Locating a crystal with a set shear modulus among crystals that contain nitrogen

Among 9 crystals that contain nitrogen, a shear modulus of 137.7 GPa, within 4.0 GPa, is sought. Each candidate is calculated in turn with SevenNet-0 in SevenNet 0.13.0.

Earlier calculations provide the volume per atom listed below for each candidate.

```
candidate   structure  volume per atom (Å³)
Nb8C7N          P-3m1                11.365
Ti6CN5           C2/m                 9.688
TaNbN2           P3m1                13.333
Fe2CoRhN       P4/mmm                11.368
Hf2SN2          P-3m1                14.339
AlGa3In2N6         P1                12.780
TaNb3C2N2        C2/m                11.225
Al3GaIn2N6         P1                12.352
Zr4CN            P2/c                17.242
```

Within crystals that contain nitrogen, earlier results show volume per atom and shear modulus mostly moving in opposite directions, a larger volume per atom with a lower shear modulus. This guides the search.

Starting with Fe2CoRhN gives a shear modulus of 43.9 GPa. The result lies below the target, so TaNb3C2N2 is tried next, as its volume per atom is smaller (11.225 Å³). It gives 102.4 GPa. The value falls short of the target, so the next candidate has a smaller volume per atom. Ti6CN5, at 9.688 Å³, gives 152.8 GPa. The search ended without a match. From the results and the search rule, the wanted crystal should have a volume per atom between 9.688 Å³ and 11.225 Å³, but no untried candidate falls in that range. The closest result was that of Ti6CN5, at 152.8 GPa.